At which share of Ti replaced by Mg does the lattice parameter c of Ti6AlGaC2 (P4/mmm) reach 8.39 Å, within 0.01 Å? This was determined with PBEsol calculations in GPAW. Runs are restricted to 0, 4.17, 8.33 and 16.67 %.

A value of 8.26 Å is obtained in the first run, at 0 %. At the outermost setting the value already fell short of the target, which leaves settings on one side only. Of these, 8.33 % is run next, with a result of 8.30 Å. Still short of the target, the search continues further on at 16.67 %, where the result is 8.38 Å. Since this is within the tolerance, no further runs are needed, and the search is complete after three runs.